# Which strain along [1-100] under uniaxial stress gives LaCo5 (P6/mmm) the wanted uniaxial stress

Runs with PBEsol in GPAW 26.7.0 determine at which strain along [1-100] under uniaxial stress the uniaxial stress of LaCo5 (P6/mmm) equals −0.417 GPa, within 0.090 GPa. Our setup supports runs at -1, -0.5, +0.5 and +1 % only.

Starting at +1 %, the calculation gives 0.893 GPa. The value so far is too high. Since more stretching needs more tensile stress, the search moves to +0.5 %, which gives 0.467 GPa. A linear estimate from the last two runs puts the target near −0.54 %. We run at −0.5 %, the closest available setting, and obtain −0.475 GPa. The result matches the target of −0.417 GPa within the tolerance, and the search stops after three runs.